The target was a minimum direct gap of 5.782 eV for BaPO3 (P2_1/c), within 0.005 eV, reached by varying the strain along [100] under uniaxial stress. The calculations used rSCAN in VASP 6.6.1. Structure relaxation had been done earlier with PBEsol. Runs were possible only at -1.5, 0, +1.5 and +3 %.

A first calculation at -1.5 % returned 5.833 eV. An initial value above the target, obtained at the limit of the range, left settings on only one side to try. Next was 0 %: 5.812 eV. A straight line through the last two runs reached the target at about +2.1 %. The nearest available setting, +1.5 %, gave 5.783 eV. This was close enough to 5.782 eV to end the search. In total it took three runs.